### A target ionisation energy among films that contain tellurium

Calculations with PBEsol in GPAW are made, candidate by candidate, to find which of 13 films that contain tellurium reaches an ionisation energy of 4.38 eV within 0.06 eV. Values of mean nearest-neighbour distance from earlier calculations are available for all candidates. They are given below.

```
candidate        crystal structure                    film  mean nearest-neighbour distance (Å)
Zn2TeS(11-20)                  R3m                   8.1 Å                                2.356
LiSbTe2(100)               P-42_1m                  14.6 Å                                2.881
Pb2TeS(110)                 P4/mmm                   9.4 Å                                2.946
ZnCd3Te4(010)                   Cm                   6.8 Å                                2.680
Bi2TeO2(101)                     –  8 Å, Bi at the surface                                2.350
In2TeS(100)                 Pmn2_1                   6.3 Å                                2.596
MgHg2Te3(100)                I-4m2                   4.6 Å                                2.740
Sn2TeS(11-20)                 R-3m                   4.3 Å                                2.696
NaLiGa2Te4(100)                I-4                   6.8 Å                                2.625
SrTe(110)                rock salt                  11.7 Å                                3.245
CaTe(110)                rock salt                   6.7 Å                                3.097
Hg2TeSe(110)                Pmc2_1                  11.6 Å                                2.662
GeSnTeSe(010)                   Cm                   8.4 Å                                2.697
```

The choice is guided by earlier results for films that contain tellurium, in which a larger mean nearest-neighbour distance mostly came with a lower ionisation energy.

For In2TeS(100), the first candidate, an ionisation energy of 4.98 eV is obtained.

With the result too high, LiSbTe2(100) is calculated next, as its mean nearest-neighbour distance of 2.881 Å is larger. The value obtained is 4.93 eV.

As the last value lies above the target, CaTe(110), with a larger mean nearest-neighbour distance of 3.097 Å, follows. It yields 3.95 eV.

By linear estimate, the target corresponds to a mean nearest-neighbour distance of about 3.002 Å. The next candidate is therefore Pb2TeS(110), whose mean nearest-neighbour distance is 2.946 Å. It gives 4.27 eV.

For the target of 4.38 eV, the mean nearest-neighbour distance of the wanted crystal is placed between 2.881 Å and 2.946 Å by the results so far and the search rule. No remaining candidate was found in this range. Of the four runs made, the closest result was given by Pb2TeS(110), at 4.27 eV.